BaSrZr2O6 (P4/mmm): lattice parameter c as a function of pressure

For BaSrZr2O6 (P4/mmm), the pressure was sought at which the lattice parameter c equalled 8.2447 Å to within 0.0060 Å. The lattice parameter c was calculated with rigid-ion Morse using LAMMPS 22 Jul 2025. Runs were possible only at the following settings: 0, 2, 4, 6 and 8 GPa.

The first run, at 0 GPa, gave 8.3540 Å. The current value was too high, and because pressure usually shortens the lattice parameters, the search turned to the side this implied. At 4 GPa the result was 8.2958 Å.

The last two results, joined by a straight line, pointed to roughly 7.5 GPa. Since 8 GPa was the nearest available setting, the run was made there, giving 8.2436 Å. The value was within the tolerance, so the search concluded after three runs.

The table below lists each of these runs in the order in which it was performed.

```
pressure (GPa)   c (Å)
0               8.3540
4               8.2958
8               8.2436
```